Which of these 8 crystals of space group C2 reaches an effective hole mass of 1.7 mₑ, within 0.1 mₑ? We find out by running r2SCAN+D3(BJ)-ATM in the unnamed plane-wave code on one candidate after another. We start from known values. Earlier calculations give the following minimum direct gaps:

\begin{tabular}{lr}
\hline
candidate & minimum direct gap (eV) \\
\hline
As4S3O3 & 2.80 \\
P4S3O3 & 2.64 \\
In2Cu2SeS3 & 0.32 \\
In2Ag2SeS3 & 0.74 \\
Bi4Se3O3 & 1.42 \\
Li2In2SeS3 & 2.53 \\
MgHfSi2O7 & 5.55 \\
Bi4S3O3 & 1.75 \\
\hline
\end{tabular}

For crystals of space group C2, earlier results suggest a simple rule: a larger minimum direct gap mostly means a larger effective hole mass. We follow it here.

The first candidate is Bi4S3O3, and its effective hole mass comes out as 0.7 mₑ. Since the result is below the target, we pick As4S3O3, with a larger minimum direct gap of 2.80 eV. Result: 1.7 mₑ. This is the crystal we were looking for, found after two runs.